### Tuning the volume per atom of GeSnO4 (P2_1/c) by biaxial strain in the (001) plane

We seek the biaxial strain in the (001) plane for which the volume per atom of GeSnO4 (P2_1/c) equals 10.77 Å³ within 0.02 Å³. The calculations are done with rigid-ion Morse using LAMMPS 22 Jul 2025. Only the settings 0, +1, +2 and +3 % were available for the runs.

The starting point is 0 %. It gives 10.62 Å³. The result so far is too low. It is known that stretching a crystal usually gives it more volume. The next run therefore uses +2 %. It gives 10.90 Å³. Fitting a straight line to the last two runs points to about +1.1 %. We take +1 % as the nearest option. The result is 10.76 Å³. This is close enough to the target value of 10.77 Å³. The search therefore ends.